Which strain along [110] under uniaxial stress gives LiSbO2 (P4mm) the band gap we want

Using rSCAN in GPAW 26.7.0, we look for the strain along [110] under uniaxial stress at which LiSbO2 (P4mm) reaches a band gap of 1.561 eV, allowing 0.008 eV either way. The structures used here come from an earlier relaxation with rev-vdW-DF2. Only a fixed set of settings is available for runs, namely -1.6, -0.8, 0, +0.8 and +1.6 %.

Our first run is at -1.6 %, with a result of 1.700 eV. With the first run at one end of the range and its value too high, the remaining choices all lie on one side. Running -0.8 % gives 1.648 eV. The last two runs, joined by a straight line, point to about +0.54 %. So we take +0.8 %, the closest available setting, which gives 1.563 eV. The target of 1.561 eV is met within the tolerance, and the search ends here.